The target was an in-plane stress of 3.629 GPa for FeCoB (Ima2), with a tolerance of 0.700 GPa, and the setting to find was the biaxial strain in the (001) plane. All runs used LDA in Quantum ESPRESSO 7.5. The calculations could only be run at -1.5, -0.75, +0.75 and +1.5 %.

My first run was at -1.5 %. It gave -7.345 GPa. With the result too low, I used the fact that more stretching needs more tensile stress to pick the side of the next step. +0.75 % gave 3.474 GPa. The result was within the tolerance, which ended the search after two runs.